We look among 11 films with (11-20) faces that contain carbon for a density of states near the Fermi level of 0.50 states/eV per atom within 0.01 states/eV per atom, calculating one candidate after another with PBE in the unnamed code.

From earlier calculations, the candidates have the following mean nearest-neighbour distances.

| candidate | crystal structure | film | mean nearest-neighbour distance (Å) |
|---|---|---|---|
| HfTa3V2C6(11-20) | – | 9 Å, Hf at the surface | 2.13 |
| TiWCN(11-20) | P3m1 | 8.7 Å | 2.09 |
| HfNbAlC(11-20) | P-3m1 | 4.8 Å | 2.30 |
| Ti3NbAl2C2(11-20) | P3m1 | 7.7 Å | 2.24 |
| Zr2SnC(11-20) | P6_3/mmc | 5.1 Å | 2.40 |
| Si3SnC2(11-20) | P3m1 | 5.3 Å | 1.95 |
| HfTaC2(11-20) | R-3m | 6.4 Å | 2.12 |
| Si5C3(11-20) | R3m | 4.8 Å | 1.81 |
| WC(11-20) | wurtzite | 9.4 Å | 1.99 |
| VSi3C4(11-20) | P3m1 | 4.7 Å | 1.83 |
| GeSn4C3(11-20) | P3m1 | 5.6 Å | 2.10 |

For films with (11-20) faces that contain carbon, earlier results link a larger mean nearest-neighbour distance mostly to a higher density of states near the Fermi level. The next candidate is picked accordingly.

Start with Si3SnC2(11-20): 0.40 states/eV per atom. The result is too low. TiWCN(11-20), with the larger mean nearest-neighbour distance of 2.09 Å, follows and gives 0.58 states/eV per atom. Linear estimate from the last two results: mean nearest-neighbour distance about 2.03 Å. Closest remaining: WC(11-20) at 1.99 Å, result 0.50 states/eV per atom. The result meets 0.50 states/eV per atom within the tolerance, and this crystal is the one looked for.